We search 13 crystals of three elements for a minimum direct gap of 2.888 eV. The tolerance is 0.100 eV. Candidates are calculated one after the other with mBJ in VASP. The structures come from an earlier relaxation with r2SCAN.

For each candidate, the known mean atomic mass is given below.

| candidate | structure | mean atomic mass (u) |
|---|---|---|
| YAlO3 | Imma | 32.78 |
| Na2NiO2 | Immm | 27.33 |
| KNbO3 | cubic perovskite | 36.00 |
| YBiO4 | C2/c | 60.31 |
| MgZnO2 | R-3m | 30.42 |
| Mg2Zn5O7 | R3m | 34.82 |
| Hf2TiO6 | Immm | 55.65 |
| Re2MoSe4 | P1 | 112.04 |
| TlAgS | Pnma | 114.77 |
| Zn5Se2S3 | R3m | 58.10 |
| YIn2N3 | C2/c | 60.09 |
| CsCdP | P4/nmm | 92.10 |
| Al5Ga3As8 | P1 | 58.97 |

Among crystals of three elements, those with a higher mean atomic mass mostly have a smaller minimum direct gap, according to earlier results. The search uses this trend.

First, YBiO4: the minimum direct gap is 2.132 eV. Since this is too low, a crystal with a lower mean atomic mass is taken next: KNbO3, with a mean atomic mass of 36.00 u, which gives 3.057 eV. This is too high, so a crystal with a higher mean atomic mass is next: Hf2TiO6, with 55.65 u. It gives 3.003 eV. Too high, so a crystal with a higher mean atomic mass is tried: Zn5Se2S3, at 58.10 u, which gives 2.962 eV. The result is close enough to 2.888 eV, so this is the crystal looked for.